Aim: a crystal among 13 films that contain oxygen with an electron affinity of 4.19 eV, within 0.10 eV. Method: HSE06@PBE in GPAW, one candidate at a time. For the structures, I used those obtained earlier by relaxation with PBEsol. For each candidate the band gap is available from earlier calculations and is listed here.

| candidate | crystal structure | film | band gap (eV) |
|---|---|---|---|
| SnSiO4(110) | C222_1 | 5.1 Å | 4.415 |
| Bi2O3(001) | Pccn | 5.6 Å | 2.534 |
| Li2TaNbO6(11-20) | R-3 | 10.3 Å | 5.058 |
| MgSnO3(0001) | R-3 | 9.4 Å | 4.685 |
| GaPO4(110) | C222_1 | 5.0 Å | 6.391 |
| LiNbO3(11-20) | R3c | 5.1 Å | 5.501 |
| MgO(11-20) | wurtzite | 9.9 Å | 4.739 |
| HfSiO4(100) | P4/nbm | 5.0 Å | 6.339 |
| SiO2(010) | Cc | 8.7 Å | 3.662 |
| LaNbO4(001) | I4_1/a | 8.6 Å | 5.975 |
| ZrSi3O8(100) | Cmmm | 9.1 Å | 3.915 |
| GeO2(100) | P4_2/mnm | 8.8 Å | 3.873 |
| Y2O3(11-20) | P-3m1 | 7.3 Å | 4.218 |

Among films that contain oxygen, a larger band gap has mostly gone with a smaller electron affinity in earlier results. I let this guide my choice. I start with MgSnO3(0001). Its electron affinity comes out as 2.74 eV. Too low. The next candidate has a smaller band gap: SiO2(010) (3.662 eV). The result is 4.26 eV. The result is close enough to 4.19 eV, so this crystal is my answer.